At which pressure does the lattice parameter a of ZrMoN2 (P-3m1) reach 2.9154 Å, within 0.0010 Å? I answer this question with PBEsol calculations in Quantum ESPRESSO 7.5. I can only run the calculation at the following settings: 0, 2.5, 5 and 7.5 GPa.

I begin at 0 GPa, which gives 2.9346 Å. My result is too high at this point. Since pressure usually shortens the lattice parameters, the next setting should be 2.5 GPa. It gives 2.9249 Å. Fitting a straight line through the two latest runs, I estimate 4.9 GPa. At 5 GPa, the closest setting available, the value is 2.9158 Å. The result is close enough to the target, so I end the search after three runs.